Using GPAW 26.7.0 with HSE06@PBE, we change the strain along [0001] under uniaxial stress for K2PdC2 (P-3m1) until its band gap lies within 0.006 eV of 2.388 eV. Before the property calculations, each structure was relaxed with PBEsol. The available settings are 0, +0.5, +1 and +1.5 %, and no others.

At 0 %, the first result is 2.309 eV. An extreme setting was tried first. Its result falls short of the target, which leaves settings on one side only. Next: +0.5 %, with 2.349 eV. A linear estimate based on the last two runs gives about +0.99 %. The closest setting available is +1 %, with 2.389 eV. That meets the target 2.388 eV within the tolerance. Search complete after three runs.

For reference, the following table collects the runs described above in the order in which they were made.

```
strain (%)  band gap (eV)
0                   2.309
0.5                 2.349
1                   2.389
```